Finding the pressure that gives Al3Ga5As8 (Cm) the wanted lattice parameter a

The task is to find the pressure at which the lattice parameter a of Al3Ga5As8 (Cm) reaches 27.240 Å, within 0.040 Å. We answer this with r2SCAN calculations in VASP. The available settings are 0, 2, 4 and 8 GPa. Nothing in between can be computed.

The first run, at 8 GPa, gives 26.477 Å. It helps to remember that pressure usually shortens the lattice parameters. Our value is too low, so 4 GPa is the next setting on the right side, and it gives 26.819 Å.

Drawing a straight line through the last two results, the target lies near -0.9 GPa. The nearest available setting, 0 GPa, gives 27.246 Å. The result lies within the tolerance, which completes the search.